# AlN (wurtzite): setting the strain normal to the plane by changing the biaxial strain in the (0001) plane

This search looks for the biaxial strain in the (0001) plane at which the strain normal to the plane of AlN (wurtzite) comes to 0.979 %, within 0.100 %. Each run uses LAK in VASP. Only the values -2, -1, +1 and +2 % can be sampled in the calculations.

We start at +2 %. The result is -1.037 %. The last value was too low. It is known that a crystal that is stretched in a plane usually gets thinner across it. This points to -1 % as the next setting. The run gave 0.485 %. A straight line through the last two runs reaches the target at about -2.0 %. The nearest available setting is -2 %, which gives 0.954 %. This meets the target of 0.979 % within the tolerance. The search ends.